The task is to find, among 13 crystals that contain silicon, one with a minimum direct gap of 5.2 eV, to within 0.2 eV. Each candidate is calculated separately with evGW0@r2SCAN in VASP. The crystal structures were relaxed beforehand with HSE06, a different method from the one used for the values here. The following table gives the known mean atomic mass of every candidate.

| candidate | mean atomic mass (u) |
|---|---|
| Zr2TiSiO8 (Cmm2) | 32.2 |
| ZnSiAs2 (I-42d) | 60.8 |
| InCuSi2O6 (R3) | 33.1 |
| Zn2SiSnO6 (R3) | 37.4 |
| SrGaSiH (P3m1) | 46.6 |
| HfSi5N8 (I-4) | 30.8 |
| ZnCu2SiTe4 (I-42m) | 91.4 |
| Cd4SiGeO8 (P2/m) | 48.5 |
| SiGe5N8 (Pm) | 35.9 |
| ZrSiS4 (I4_1/amd) | 41.3 |
| SiGe (P-6m2) | 50.4 |
| Si3Sn3N8 (C2) | 39.5 |
| SiSn (P6_3mc) | 73.4 |

To choose among the candidates, we use what earlier results for crystals that contain silicon show: a higher mean atomic mass mostly comes with a smaller minimum direct gap.

1. For Si3Sn3N8, the first candidate, the calculated minimum direct gap is 3.1 eV.
2. That is too low, so the next candidate has a lower mean atomic mass: HfSi5N8, with 30.8 u. It gives 5.1 eV.

The search ends with this crystal, after two runs.